### Finding the pressure at which ZnSiSe3 (Cm) reaches a target density

Calculations with rVV10 in the unnamed plane-wave code are used to determine the pressure at which the density of ZnSiSe3 (Cm) equals 4.551 g/cm³, within a tolerance of 0.020 g/cm³. Runs are available at 0, 0.5, 1, 1.5 and 2 GPa and at no other settings.

The first run, at 2 GPa, gives 4.765 g/cm³. Because the current value is too high and pressure raises the density, the setting is moved accordingly. The run at 1 GPa gives 4.627 g/cm³.

A linear estimate from the last two runs places the target near 0.45 GPa. We therefore run at 0.5 GPa, the closest setting available, and obtain 4.547 g/cm³. This result lies within the tolerance of the target, and the search ends here.